**TiNb (Cmmm): adjusting biaxial strain in the (010) plane to reach a target density of states near the Fermi level**

At which biaxial strain in the (010) plane does the density of states near the Fermi level of TiNb (Cmmm) reach 1.73 states/eV per atom, within 0.01 states/eV per atom? We answer this with PBEsol calculations in SIESTA. The settings available for the runs are 0, +1, +2 and +3 %, and no others.

First setting: +3 %. Result: 1.77 states/eV per atom.
The value from the first run, made at the extreme setting, is too high. With only one direction left, we take +1 % next. The result is 1.68 states/eV per atom.
A straight line through the last two runs reaches the target at about +2.1 %. The nearest available setting is +2 %, which gives 1.73 states/eV per atom.
This meets the target of 1.73 states/eV per atom within the tolerance. The search is complete.

Here is every run from the steps above, listed in the order we made them.

| strain (%) | DOS within 0.2 eV of the Fermi level (states/eV per atom) |
|---|---|
| 3 | 1.77 |
| 1 | 1.68 |
| 2 | 1.73 |